Question: which of 12 crystals of four elements has an effective electron mass of 0.55 mₑ, within 0.01 mₑ? The effective electron mass is calculated for one candidate at a time with PBEsol in VASP. Structures: relaxed with r2SCAN before these calculations.

Earlier calculations give the following minimum direct gap for the candidates.

```
candidate           minimum direct gap (eV)
Al3InSb2P2 (R3m)                       0.42
ZrHf2TiO8 (R3m)                        2.02
CaHfAl2O6 (P4/mmm)                     2.83
HfAl2SnO6 (P4/mmm)                     2.17
HfAl2PbO6 (P4/mmm)                     2.98
MgHfAl2O6 (P4/mmm)                     2.96
Ba3GaPO7 (P6_3mc)                      3.29
SiGe2SnO8 (Imm2)                       1.84
YSc2In2N5 (Imm2)                       0.94
SrHfAl2O6 (P4/mmm)                     2.71
Ba3BPO7 (P6_3mc)                       3.48
Zn2Ge2AsP3 (C2)                        1.05
```

Among crystals of four elements, those with a larger minimum direct gap have mostly had a larger effective electron mass in earlier results. The choice follows this trend. First run on SiGe2SnO8: 0.26 mₑ. Since the value is below the target, HfAl2SnO6 follows, with its larger minimum direct gap of 2.17 eV. It gives 0.47 mₑ. Being below the target, this result points to a crystal with a larger minimum direct gap. SrHfAl2O6, whose minimum direct gap is 2.71 eV, gives 0.55 mₑ. This crystal is the one sought. Search complete.